# Locating the biaxial strain in the (0001) plane at which Ge2Sb2Te5 (P-3m1) reaches a target minimum direct gap

The target is a minimum direct gap of 0.45 eV for Ge2Sb2Te5 (P-3m1), with a tolerance of 0.01 eV. We vary the biaxial strain in the (0001) plane and calculate each setting with LDA in FLEUR. We took the structures as relaxed with rVV10 and did not relax them again. Only the settings -2.4, -1.6, -0.8 and 0 % can be computed, and the search is restricted to these values.

We start at -0.8 % and obtain 0.38 eV. The result lies below the target, but a single run says nothing about the direction. A second run at -1.6 % gives 0.42 eV. Drawing a straight line through the last two results, we expect the target at about -2.20 %. The nearest setting we can use is -2.4 %, and it gives 0.45 eV. This is within the tolerance, so the search ends here.